Finding a desired maximum zone-centre phonon frequency without LO shift among crystals of space group R3m

We look among 9 crystals of space group R3m for one with a maximum zone-centre phonon frequency without LO shift of 302.26 cm⁻¹, within 10.00 cm⁻¹. The maximum zone-centre phonon frequency without LO shift is calculated for one candidate at a time, with PBEsol in VASP. For each candidate, the known mean atomic mass is given below.

```
candidate,mean atomic mass (u)
ZnCdAsI,94.90
AlGa4Sb5,91.47
Li2ZnCdP2,42.27
GaInCdO4,51.56
AlInBiAs,106.43
BaAsH,71.09
Ga5SbAsP3,63.82
Al2NiCu,44.05
Al3Ga2Sb4As,78.24
```

For crystals of space group R3m, mean atomic mass and maximum zone-centre phonon frequency without LO shift mostly move in opposite directions in earlier results. A higher mean atomic mass therefore suggests a lower maximum zone-centre phonon frequency without LO shift.

We start with BaAsH. It gives 1867.37 cm⁻¹. Too high, so a crystal with a higher mean atomic mass is tried: ZnCdAsI, at 94.90 u, which gives 254.57 cm⁻¹. By a straight line through the last two points, the target lies near a mean atomic mass of 94.20 u. We take AlGa4Sb5, with 91.47 u, and obtain 321.84 cm⁻¹. The search ended without a match. The results so far and the search rule place the wanted mean atomic mass between 91.47 u and 94.90 u. No untried candidate falls in that range. The closest result was that of AlGa4Sb5, at 321.84 cm⁻¹.